Band gap of AlGaInP3 (Imm2) as a function of biaxial strain in the (001) plane

AlGaInP3 (Imm2): the biaxial strain in the (001) plane that gives a band gap of 1.249 eV within 0.020 eV is sought. Each run uses PBEsol in VASP 6.6.1. The grid of settings is fixed at 0, +1, +2 and +3 %, so every run has to use one of these.

First run at +3 % gives 1.192 eV. Starting at an end of the range gave a value that was too low. That leaves settings on one side only. The next run uses +1 % and gives 1.369 eV. Drawing a line through the last two results gives about +2.4 %. At +2 % the result is 1.312 eV. Result of the search: no setting fits. The neighbours +2 % and +3 % bracket 1.249 eV, but both lie outside the tolerance. Closest is +3 % with 1.192 eV. A straight line through both results crosses 1.249 eV at roughly +2.5 %.